In this section I look among 12 crystals of space group R3m for one whose estimated Vickers hardness is 2.9 GPa, to within 0.2 GPa. Each candidate was calculated in turn with MACE-MPA-0, using MACE 0.3.16. From earlier calculations, the bulk modulus of each candidate is already known. I list these values in the following table.

```
candidate   bulk modulus (GPa)
Al8As4P3N                87.36
Ga8As4P3N                73.58
In8As4P3N                60.08
Al3InSb3As               51.19
Ga2In3Sb5                43.88
Ga2In5Sb7                42.70
Ga5As4P                  68.85
Si5Ge9                   75.69
GeSnC3                  158.83
GaB3Sb3P                 97.13
GaBP2                    95.38
Ga2AsP                   74.54
```

Earlier results for crystals of space group R3m show that those with a higher bulk modulus mostly have a higher estimated Vickers hardness. I use this to guide the choice of the next candidate.

1. I began with Al3InSb3As, for which the estimated Vickers hardness comes out as 3.6 GPa.
2. This is too high, so I turned to a crystal with a lower bulk modulus: Ga2In5Sb7, whose bulk modulus is 42.70 GPa. It gives 2.9 GPa.

I stop here, since this crystal meets the target of 2.9 GPa.